# Searching among crystals that contain iodine for a given volume per atom

Among 11 crystals that contain iodine, the search is for a crystal with a volume per atom of 36.052 Å³, within 1.000 Å³, and the candidates are taken one by one and calculated with MACE-MPA-0 using MACE 0.3.16. Already known for each candidate is the mean atomic mass, which the following table lists.

| candidate | structure | mean atomic mass (u) |
|---|---|---|
| Cs2PtI6 | Fm-3m | 135.8 |
| La2I3Br3 | P-6 | 112.3 |
| Cs2AuBiI6 | P4/mmm | 143.3 |
| Rb5ICl4 | P4/mmm | 69.6 |
| In3IO4 | P4/mmm | 66.9 |
| Cs2InAuI6 | P4/mmm | 133.9 |
| In4PIO4 | C2/m | 68.1 |
| La5Sn3I | P6_3/mcm | 130.8 |
| Li2ICl | R-3m | 44.1 |
| K4I2O | I4/mmm | 60.9 |
| LiAgIBr | R3m | 80.4 |

For crystals that contain iodine, earlier results indicate that a higher mean atomic mass mostly comes with a larger volume per atom. This relation is used to direct the search. For the first candidate, Li2ICl, the result is 22.508 Å³. The result lies below the target, so the next candidate should have a higher mean atomic mass. This is LiAgIBr, whose mean atomic mass is 80.4 u, and it yields 26.463 Å³. The result is too low, so a candidate with a higher mean atomic mass is needed, and La2I3Br3, at 112.3 u, gives 36.579 Å³. This crystal thus meets the target of 36.052 Å³, which concludes the search.